I am looking for the pressure at which the volume per atom of TaVN2 (P-6) comes to 10.097 Å³ (within 0.010 Å³), using PET-OMAD-S in UPET. Runs are possible only at 0, 1.5, 3, 4.5 and 6 GPa, so the answer has to come from these settings.

At 0 GPa I get 10.226 Å³. The value so far was too high. Since pressure lowers the volume per atom, I moved to 1.5 GPa, on the side this points to, and obtained 10.173 Å³. A straight line through the last two runs reaches the target at about 3.7 GPa. The nearest available setting is 3 GPa, which gives 10.121 Å³.

The direction was right, but the step was too short. The next run, further on at 6 GPa, gives 10.020 Å³. With the target bracketed by 3 GPa and 6 GPa, I chose 4.5 GPa between them. The result is 10.069 Å³. Neither 3 GPa nor 4.5 GPa gives a result within the tolerance, although they are neighbouring settings and the target of 10.097 Å³ lies between their results. The nearest I can get is 3 GPa, with 10.121 Å³. By a straight line between the two results, the target would be reached at about 3.7 GPa.

For reference, here are the runs from this report in the order in which I carried them out.

```
pressure (GPa)  volume per atom (Å³)
0                             10.226
1.5                           10.173
3                             10.121
6                             10.020
4.5                           10.069
```